This brief records a search among 9 films with (111) faces for a work function of 3.995 eV (tolerance 0.030 eV). Each candidate is calculated in turn with VASP 6.6.1 at the PBE level. Values of the mean nearest-neighbour distance, known from earlier calculations, are listed for all candidates below.

| candidate | crystal structure | film | mean nearest-neighbour distance (Å) |
|---|---|---|---|
| AgAuBi(111) | – | 8 Å, Ag at the surface | 2.92 |
| NiSi2(111) | fluorite | 15.7 Å | 2.34 |
| Ag3Pd(111) | Cu3Au type | 9.4 Å | 2.84 |
| Sn(111) | fcc | 5.6 Å | 3.24 |
| Nb2Zn3Cd3(111) | – | 9 Å, Cd at the surface | 2.68 |
| NiCu2(111) | – | 13 Å, Cu at the surface | 2.35 |
| LaPb2Bi(111) | – | 9 Å, Pb at the surface | 3.37 |
| Fe3Pt(111) | Cu3Au type | 8.6 Å | 2.61 |
| InAg3(111) | Cu3Au type | 9.8 Å | 2.97 |

In earlier results for films with (111) faces, the mean nearest-neighbour distance and the work function mostly move in opposite directions, so that a larger mean nearest-neighbour distance tends to accompany a smaller work function. This informs the choice of candidate.

The first result, for LaPb2Bi(111), is 3.488 eV. Being too low, the last result points to a smaller mean nearest-neighbour distance. InAg3(111), with 2.97 Å, is calculated next and gives 4.347 eV. The straight line through the two most recent results reaches the target near a mean nearest-neighbour distance of 3.13 Å. Sn(111), with 3.24 Å, is the closest candidate left. Its result is 3.977 eV. This crystal therefore meets the requirement, and the search concludes after three runs.